**Finding the biaxial strain in the (100) plane that gives CoNiB (Aem2) a target volume per atom**

Which biaxial strain in the (100) plane gives CoNiB (Aem2) a volume per atom of 8.68 Å³, to within 0.01 Å³? Runs with PET-OMat-S in UPET settle the question. Only the settings -1.5, -0.75, 0 and +0.75 % are available for runs.

A first calculation at −1.5 % gives 8.52 Å³.

So far the result is too low. We know that stretching a crystal usually gives it more volume. This tells us which side to search, and the next run uses 0 %, which gives 8.68 Å³. That meets the target within the tolerance. The search ends here, after two runs.